Finding a crystal with a given minimum direct gap among crystals that contain zinc

The task is to find which of 10 crystals that contain zinc has a minimum direct gap of 2.73 eV, within 0.07 eV. For this, the minimum direct gap of one candidate after another is calculated with PBEsol+D3, using GPAW 26.7.0. The crystal structures used here had been relaxed beforehand with a different method, PBEsol. For all candidates, the mean atomic mass is known in advance. It is given in the table below.

| candidate | structure | mean atomic mass (u) |
|---|---|---|
| ZnSnP2 | I-42d | 61.51 |
| MgZnSe2 | P-4m2 | 61.91 |
| ZnS | wurtzite | 48.72 |
| Mg2ZnCdO4 | Pm | 36.30 |
| Zn3PbSe2S2 | Cmm2 | 78.18 |
| Zn2TeSe | P-4m2 | 84.33 |
| Na2ZnGeO4 | C222_1 | 31.00 |
| Zn6TeSe4S | P3m1 | 72.32 |
| Zn3Cd3SeS5 | P3m1 | 64.39 |
| Zn4TeSe3 | P3m1 | 78.25 |

Earlier results for crystals that contain zinc show that those with a higher mean atomic mass mostly have a smaller minimum direct gap. This is used to guide the choice of the next candidate.

1. To begin with, the minimum direct gap of Zn3PbSe2S2 is calculated. It is 1.54 eV.
2. The result lies below the target. For this reason ZnS is taken next, as its mean atomic mass is lower (48.72 u). A value of 2.16 eV is obtained.
3. This result is too low, so a crystal with a lower mean atomic mass is chosen next: Mg2ZnCdO4, whose mean atomic mass is 36.30 u. It gives 1.16 eV.
4. The rule of thumb does not hold for Mg2ZnCdO4: its result has moved away from the target. Other factors besides mean atomic mass must play a part, and the search is continued. A lower mean atomic mass should bring the value up, so Na2ZnGeO4 is chosen, with 31.00 u. Its result is 2.75 eV.

Since the result is close enough to the target, 2.73 eV, this crystal is taken as the answer.